Among 11 crystals that contain hafnium, we looked for an elastic constant C11 of 281 GPa, within 8 GPa. The elastic constant C11 was computed with SevenNet-l3i5 in SevenNet 0.13.0 for one candidate at a time. For each candidate, the volume per atom is known from earlier calculations, as shown in the following table.

| candidate | volume per atom (Å³) |
|---|---|
| HfTiPb2O6 (P4/mmm) | 13.425 |
| Zr2Hf2TiS10 (R-3m) | 18.780 |
| HfTi2CN2 (P-3m1) | 10.622 |
| HfTa3NbC5 (I4mm) | 11.552 |
| HfIn2CdO6 (P-6m2) | 14.272 |
| HfNbC2 (P-3m1) | 12.566 |
| Ba2HfCrO6 (P4/mmm) | 13.891 |
| Hf4TiCN4 (R3m) | 11.495 |
| HfCo4Mo (F-43m) | 12.806 |
| Hf4CrN5 (I4/m) | 11.416 |
| HfCoPt6 (P4/mmm) | 15.633 |

We guided the choice by a trend seen in earlier results for crystals that contain hafnium. Those with a larger volume per atom mostly show a lower elastic constant C11.

1. HfCoPt6 was calculated first. It gives 310 GPa.
2. To lower the result, we chose Zr2Hf2TiS10, whose volume per atom is larger (18.780 Å³). This gives 283 GPa.

This crystal meets the target of 281 GPa, and the search ends.